I searched 12 crystals that contain arsenic for a volume per atom of 23.7 Å³, allowing 0.6 Å³ either way, calculating one candidate at a time with MACE-MPA-0 in MACE.

Here are the candidates with their mean atomic mass, which I had before the search.

```
candidate      structure  mean atomic mass (u)
Al2In2AsP3          Fmm2                    56
Al2GaIn3As4P2         C2                    69
Al3Ga2InAs6         P31m                    65
In7As2P5             R3m                    79
Al4Ga4As5N3           Pm                    50
Fe2SbAsO6            R3m                    40
AlGa3SbAs3            Cm                    73
LiAsF6               R-3                    24
GaIn3As4           P-43m                    89
GeAs3              Im-3m                    74
TaNbAsP               Pc                    95
BaCaLuAsO6      P4_2/mmc                    52
```

Earlier results show that, among crystals that contain arsenic, a higher mean atomic mass mostly goes with a larger volume per atom. This guided which candidate I tried next.

The first candidate was GaIn3As4. Its volume per atom came out as 28.2 Å³. Since the result was too high, the next candidate needed a lower mean atomic mass. I chose AlGa3SbAs3, with 73 u, and got 25.0 Å³. Following a straight line through the last two results leads to a mean atomic mass of about 66 u. I ran Al3Ga2InAs6, the nearest remaining candidate at 65 u, and obtained 24.5 Å³. The last two results place the target at a mean atomic mass of about 52 u on a straight line. Nearest among the remaining crystals is BaCaLuAsO6 (52 u), which gave 13.1 Å³. To bring the value up, I turned to a crystal with a higher mean atomic mass. That was Al2In2AsP3, at 56 u, which gave 24.1 Å³. The value is close enough to 23.7 Å³, so this crystal is the one I wanted, found after five runs.